### Selection of a crystal with a given elastic constant C13 from a set of crystals that contain zinc

The task is to identify which of 11 crystals that contain zinc has an elastic constant C13 of 28.80 GPa within 3.00 GPa. Candidates are calculated one after another with LDA, using the unnamed plane-wave code.

The following table lists the volume per atom of the candidates as determined in earlier calculations.

```
candidate,structure,volume per atom (Å³)
Zn2TeSe,P-4m2,24.19
Zn6TeSe3S2,P3m1,21.40
Zn5CdSe6,P3m1,22.44
ZnCdO2,P3m1,13.26
CaZnO2,P3m1,13.82
ZnCo6GeC2,P4/mmm,9.75
MgZnO2,P3m1,11.38
Zn5CdTe6,P3m1,27.89
Zn8SiGe2Sn,I4/mmm,17.32
Zn2Cd2Te3Se,R3m,28.55
Zn5CdS5O,P3m1,18.09
```

For crystals that contain zinc, a larger volume per atom has been found in earlier results to go mostly with a lower elastic constant C13, and the selection was guided accordingly.

Starting with Zn8SiGe2Sn, a value of 77.15 GPa is obtained.

A crystal with a larger volume per atom is required because the result lies above the target. Zn5CdSe6, with a volume per atom of 22.44 Å³, is calculated next and gives 42.31 GPa.

From a linear estimate, a volume per atom of about 24.43 Å³ is expected to give the target. The calculation is therefore performed for Zn2TeSe (24.19 Å³), the closest remaining candidate, giving 50.42 GPa.

The result for Zn2TeSe moved away from the target, contrary to the rule of thumb, so the volume per atom alone does not determine the outcome. The search is continued. Since the value is too high, the search moves to a larger volume per atom. For Zn5CdTe6, with 27.89 Å³, 30.51 GPa is obtained.

This crystal is thus the one sought, and no further candidates were calculated. In total, four runs were made.